Searching among crystals of space group P6_3/mmc for a target formation energy

The aim here is to identify, among 10 crystals of space group P6_3/mmc, a crystal whose formation energy equals -1.8378 eV/atom within 0.1000 eV/atom. Candidates are calculated one after another with revPBE in SIESTA.

Previous calculations supply the following values of the volume per atom for the candidates.

| candidate | volume per atom (Å³) |
|---|---|
| InAg2 | 20.691 |
| LiCd3 | 20.153 |
| ScN | 13.790 |
| InAu2 | 20.445 |
| NaBr | 35.404 |
| AlBiO3 | 13.618 |
| CoNiSi | 10.980 |
| YAlO3 | 12.227 |
| NiPdSi | 12.968 |
| LuAlO3 | 11.858 |

Among crystals of space group P6_3/mmc, a larger volume per atom has in earlier results mostly gone together with a higher formation energy. The search draws on this tendency.

The first candidate is LuAlO3, for which the formation energy comes out as -3.0979 eV/atom.

The result lies below the target. A candidate with a larger volume per atom is therefore selected, namely LiCd3, at 20.153 Å³, and its calculation yields -0.2020 eV/atom.

A straight line through the last two results places the target at a volume per atom of about 15.467 Å³. Of the remaining candidates, ScN comes closest, with 13.790 Å³, and gives -1.9064 eV/atom.

ScN, at -1.9064 eV/atom, satisfies the target of -1.8378 eV/atom, so no further candidates need be calculated.